Among 13 crystals of space group R-3m, I look for one with a mean nearest-neighbour distance of 2.41 Å, allowing 0.02 Å either way. Each candidate is calculated separately with PBE in the unnamed code. The table below gives the mean atomic mass of each candidate, which is known in advance.

| candidate | mean atomic mass (u) |
|---|---|
| AlRh | 65 |
| Nb3Ru2N5 | 55 |
| ZnAl | 46 |
| HfSn3S8 | 66 |
| Ta6Cr7 | 112 |
| Al2AsP | 40 |
| Zr2Nb3N5 | 53 |
| FeNi3 | 58 |
| Cu5Ru2 | 74 |
| CoNiSi4 | 38 |
| BP | 21 |
| Y3In2N5 | 57 |
| Ni3Ru | 69 |

Earlier results on crystals of space group R-3m link a higher mean atomic mass to a larger mean nearest-neighbour distance in most cases, and I rely on that when picking candidates. My first calculation is for Ni3Ru, and it gives 2.52 Å. That is too high, so I turn to a crystal with a lower mean atomic mass: FeNi3, whose mean atomic mass is 58 u. It gives 2.50 Å. Since the value is too high, I choose a crystal with a lower mean atomic mass, namely Zr2Nb3N5 at 53 u. Its result is 2.24 Å. The value falls short of the target, so I move to Y3In2N5, whose mean atomic mass of 57 u is higher. The calculation gives 2.41 Å. With this crystal I have found the one with 2.41 Å, after four runs in all.